**Longitudinal speed of sound of InP (zinc blende) as a function of share of In replaced by Ga**

Calculations with PET-OMAD-S in UPET 0.3.1 are used to identify the share of In replaced by Ga that brings the longitudinal speed of sound of InP (zinc blende) to 5.104 km/s, within 0.050 km/s. Calculations can be performed only at the following settings: 0, 25, 50, 75 and 100 %.

The first run, at 75 %, gives 5.396 km/s. The value exceeds the target, but one run gives no indication of the direction to take. A second run at 50 % gives 5.086 km/s. The target is thereby reached within the tolerance, and the search closes after two runs. The exact target of 5.104 km/s would, according to interpolation between the runs, be attained at about 51.5 %.